We look for the strain along [100] under uniaxial stress that brings the uniaxial stress of Sc7AlN8 (C2/m) to 2.910 GPa, within 0.600 GPa, calculating each setting with SevenNet-0 in SevenNet. We can only run the calculations at -2.4, -1.2, +1.2 and +2.4 %.

The first run, at -1.2 %, gives -3.067 GPa. Because more stretching needs more tensile stress and the current value is too low, the next setting to try is +2.4 %. This yields 4.655 GPa. The linear estimate from the last two runs puts the target near +1.6 %. We run at +1.2 %, the closest setting available, and get 2.530 GPa. That is within the tolerance, and the search ends after three runs.